Target minimum direct gap 1.583 eV, tolerance 0.060 eV, among 10 crystals that contain indium. Calculations one candidate at a time, r2SCAN+rVV10 in VASP. Geometries come from an earlier relaxation with PBEsol.

Candidates with their known mean atomic mass:

| candidate | structure | mean atomic mass (u) |
|---|---|---|
| In3SbP2 | Imm2 | 88.0 |
| Y3In2N5 | R-3m | 56.6 |
| ScIn3O6 | R3 | 48.5 |
| AlIn2P3 | P3m1 | 58.3 |
| AlGaInN3 | Cmc2_1 | 42.3 |
| ScInN2 | P3m1 | 46.9 |
| ScGa2In3N6 | Cm | 51.1 |
| YSc3InN5 | R3m | 40.9 |
| Na3In2F5 | I4/mmm | 39.4 |
| ScAlInN3 | Imm2 | 38.1 |

Among crystals that contain indium, those with a higher mean atomic mass have mostly had a smaller minimum direct gap in earlier results. The choice follows this trend.

Starting with ScInN2, the minimum direct gap comes out as 2.155 eV.

A higher mean atomic mass should lower the result. Candidate AlIn2P3 (58.3 u) gives 1.722 eV.

The result is too high. The next candidate is In3SbP2, with a higher mean atomic mass of 88.0 u. It gives 0.365 eV.

End of search, three runs in total. By the results and the rule used to choose candidates, the mean atomic mass sought lies between 58.3 u and 88.0 u. No untried candidate has a mean atomic mass in this window. Closest: AlIn2P3, with 1.722 eV.